The task: find the biaxial strain in the (010) plane at which SnO2 (Pbcn) has a density of 6.966 g/cm³, to within 0.020 g/cm³. Each run is a rigid-ion Morse calculation in LAMMPS. Keep in mind that runs can be done at -2, -1, 0, +1 and +2 % and nowhere in between.

The search begins at 0 %, which gives 7.040 g/cm³.

So far the result is too high. We know that stretching a crystal usually lowers its density, so we move to +1 % and get 6.957 g/cm³. That is close enough to 6.966 g/cm³, so we stop.